**Biaxial strain in the (001) plane as a control on the mean nearest-neighbour distance of HgPd (P4/mmm)**

The task is to find the biaxial strain in the (001) plane at which the mean nearest-neighbour distance of HgPd (P4/mmm) reaches 2.8907 Å, within 0.0006 Å, using PET-OMat-S calculations in UPET. Only the settings 0, +1.5, +3 and +4.5 % were available for the runs.

Starting at 0 %, the calculation gives 2.8935 Å. With the first setting already at the limit of the range and its result too high, every remaining candidate lies on one side. Next in line is +3 %, with a result of 2.8870 Å. According to a straight line through the two latest runs, the target should be met near +1.3 %. The nearest setting, +1.5 %, gives 2.8906 Å. Here the target of 2.8907 Å is met within the tolerance, after three runs in total.